At which biaxial strain in the (001) plane does the strain normal to the plane of Li4TeSeO8 (Amm2) reach 3.07 %, within 0.30 %? Calculations with MACE-MPA-0+D3(BJ) in MACE 0.3.16 answer this. At settings other than -3, -1.5, +1.5 and +3 %, no runs can be done.

First run: +3 %, giving −2.41 %. Next is −1.5 %, chosen because a crystal that is stretched in a plane usually gets thinner across it and the value so far is too low. It gives 1.36 %. From the last two results, a straight line suggests roughly −3.5 %. The nearest choice is −3 %, which gives 2.87 %. The target of 3.07 % is met within the tolerance, and the search is complete after three runs.

The table gives every run in order of execution.

| strain (%) | normal strain (%) |
|---|---|
| 3 | −2.41 |
| −1.5 | 1.36 |
| −3 | 2.87 |